A crystal with a density of 5.841 g/cm³, within 0.100 g/cm³, was sought among 9 crystals of three elements. The density was calculated for one candidate after another with rVV10 in the unnamed plane-wave code.

For each candidate, the mean atomic mass, which was known beforehand, is given in the following table.

| candidate | mean atomic mass (u) |
|---|---|
| Sn2TeSe (Pmc2_1) | 111.00 |
| VBN2 (P-6m2) | 22.44 |
| SiSnTe (P4/nmm) | 91.46 |
| SnPbCl4 (P4/nmm) | 77.95 |
| B4SbN3 (C2/m) | 25.88 |
| TiNbN2 (P4/mmm) | 42.20 |
| AlBP2 (C2/m) | 24.93 |
| Sb2TeSe2 (R3m) | 105.81 |
| ReMoTe4 (P-6m2) | 132.09 |

For crystals of three elements, a higher mean atomic mass has been found in earlier results to go mostly with a higher density. The choice was guided by this. The first candidate taken was ReMoTe4, and its density came out as 8.175 g/cm³. The result exceeded the target, and SnPbCl4, whose mean atomic mass was 77.95 u, was chosen for its lower mean atomic mass. It gave 4.839 g/cm³. A straight line through the last two results puts the target at a mean atomic mass of about 94.21 u. Of the candidates left, SiSnTe comes nearest (91.46 u), and it gave 5.714 g/cm³. From a straight line through the last two results, a mean atomic mass of about 93.42 u would be needed. Sb2TeSe2, with 105.81 u, is the closest of those left and gave 5.838 g/cm³. With this value the target of 5.841 g/cm³ is reached within the tolerance, and this crystal was taken as the answer after four runs.